# Finding the biaxial strain in the (010) plane at which Ta2Co5Ir (Amm2) reaches a target mean nearest-neighbour distance

Using GPAW 26.7.0 with PBEsol, we search for the biaxial strain in the (010) plane that gives Ta2Co5Ir (Amm2) a mean nearest-neighbour distance of 2.4929 Å, accepting any result within 0.0020 Å of this value. Within the present set of calculations, the setting can take only the values -3.6, -2.4, -1.2 and 0 %, and values in between are not accessible.

The first run, at -3.6 %, gives 2.4617 Å.
As the current result is too low and stretching a crystal usually moves its atoms apart, the search continues on the side this indicates, with -1.2 %. That run gives 2.4841 Å.
Fitting a straight line to the last two results suggests a setting of about -0.3 %. The run at 0 %, which is closest to this estimate, gives 2.4929 Å.
That is close enough to the target, so the search stops at this point, having taken three runs.